The question for ScAlN2 (I4_1/amd) is which biaxial strain in the (001) plane gives a band gap of 0.93 eV within 0.01 eV. Runs with PBEsol in GPAW settle it. We can run the calculation at -0.8, 0, +0.8 and +1.6 %, but not at any other setting.

A first run at 0 % yields 0.86 eV. The first value is too low, and one point gives no direction. The run at +0.8 % returns 0.90 eV. A linear estimate from the last two runs puts the target near +1.40 %. We run at +1.6 %, the closest available setting, and obtain 0.93 eV. With this, the target is met and the search is complete.